## Search for the biaxial strain in the (100) plane at which B3As2P (Imm2) reaches a set mean nearest-neighbour distance

I want to find the biaxial strain in the (100) plane at which B3As2P (Imm2) has a mean nearest-neighbour distance of 2.0186 Å, within 0.0010 Å. For this, I run PBEsol calculations in VASP 6.6.1. My calculations are restricted to the settings 0, +0.8, +1.6 and +2.4 %, so I cannot evaluate any value in between.

I start at 0 %. The result is 1.9920 Å. The result so far is too low. Since stretching a crystal usually moves its atoms apart, I move to +1.6 %, which gives 2.0098 Å. From a straight line through the last two results, I expect the target near +2.39 %. At +2.4 %, the nearest setting I can use, the result is 2.0189 Å. With this the target is met, and I close the search after three runs.